Calculations with r2SCAN in GPAW are carried out on 11 crystals of space group Cm, one at a time, to find one with an effective electron mass of 0.53 mₑ, within 0.02 mₑ. The table below lists the previously calculated band gap for each of the candidates.

| candidate | band gap (eV) |
|---|---|
| Mg6Se5S | 3.4 |
| CsGeBr2Cl | 1.6 |
| Al5InN6 | 3.2 |
| Ge5Te4S | 0.6 |
| Sc2GeSnO7 | 4.3 |
| Li2AsPS6 | 1.7 |
| Cd3HgS4 | 1.1 |
| ZrSi2GeO8 | 4.4 |
| BeCd4Te3Se2 | 1.1 |
| Sc2Al3InCd3O12 | 2.3 |
| ZnCdHgSe3 | 0.6 |

Among crystals of space group Cm, a larger band gap has mostly been found together with a larger effective electron mass in earlier results, and the search is directed accordingly.

ZrSi2GeO8 is taken as the first candidate. The calculated effective electron mass is 0.61 mₑ. As the result is too high, a candidate with a smaller band gap is taken next. For Mg6Se5S (3.4 eV), the calculation gives 0.23 mₑ. Fitting a straight line to the last two points gives a band gap of roughly 4.2 eV for the target. Among the candidates left, Sc2GeSnO7, with 4.3 eV, is closest. Its result is 0.52 mₑ. This crystal meets the criterion, and no further candidates need to be examined.